The task is to pick from 12 crystals that contain arsenic the one whose elastic constant C11 comes within 6.00 GPa of 96.29 GPa. Calculations with PBEsol in Quantum ESPRESSO are run for one candidate at a time. For each candidate, the mean nearest-neighbour distance has been calculated before, and we gather these values in the table below.

| candidate | structure | mean nearest-neighbour distance (Å) |
|---|---|---|
| InCdAsS | R3m | 2.56 |
| B3BiAs2 | P3m1 | 2.10 |
| Al3SbAs2 | I-4m2 | 2.51 |
| Al2SbAs | P3m1 | 2.52 |
| Ga2AsP | P-4m2 | 2.39 |
| PdAs2 | Pa-3 | 2.46 |
| Al3GaSb2As2 | P-4m2 | 2.54 |
| Li4AsCl | R-3m | 2.50 |
| LiMgAs | half-Heusler | 2.67 |
| Sr3BiAs | Pm-3m | 3.13 |
| Ga2In4As3P3 | P3m1 | 2.48 |
| Al4SbAs2P | R3m | 2.45 |

For crystals that contain arsenic, earlier results indicate that mean nearest-neighbour distance and elastic constant C11 mostly run against each other. A larger mean nearest-neighbour distance tends to mean a smaller value of elastic constant C11, and we let this steer the search.

We start with Ga2In4As3P3, for which the calculation gives 110.45 GPa. Since the result is too high, we choose Al2SbAs, whose mean nearest-neighbour distance of 2.52 Å is larger. The calculation gives 107.74 GPa. This is too high, so we turn to a crystal with a larger mean nearest-neighbour distance: InCdAsS, whose mean nearest-neighbour distance is 2.56 Å. It gives 94.15 GPa. This is the crystal we were looking for, and it took three runs to find it.